Which of these 10 crystals that contain selenium has a minimum direct gap of 1.56 eV, within 0.09 eV? We calculate the minimum direct gap one candidate at a time, using r2SCAN in VASP.

Earlier runs already give the formation energy for all candidates. See the table.

| candidate | structure | formation energy (eV/atom) |
|---|---|---|
| LuCuSeS | I4_1md | -1.3227 |
| MgPb2TeSe2 | Immm | -0.7917 |
| Pb4Te2SeS | P4/mmm | -0.5270 |
| TiCdCu2Se4 | I-42m | -0.7013 |
| Mg3Te2Se | P3m1 | -1.1740 |
| Zn2Cd3Se2S3 | Cm | -0.8219 |
| Pb2TeSe | P4/mmm | -0.5619 |
| Na3SeO4F | I4/mcm | -1.7705 |
| CaLa2Se4 | I-42d | -2.3340 |
| SnPb2Se3 | P-3m1 | -0.5875 |

In earlier results for crystals that contain selenium, formation energy and minimum direct gap mostly move in opposite directions. A higher formation energy points to a smaller minimum direct gap. The next candidate is picked on that basis.

CaLa2Se4 is calculated first and gives 2.25 eV.

The result is above target. We move to a higher formation energy and pick Na3SeO4F (-1.7705 eV/atom). Result: 4.49 eV.

The run on Na3SeO4F did not follow the formation energy trend. The result moved away from the target. The search goes on. Since the value is too high, we move to a higher formation energy. The candidate is Pb4Te2SeS (-0.5270 eV/atom), which gives 0.32 eV.

By a straight line through the last two results, the target lies near -0.8968 eV/atom in formation energy. Zn2Cd3Se2S3 is closest at -0.8219 eV/atom. It gives 1.52 eV.

This is the crystal in question, and the search is done.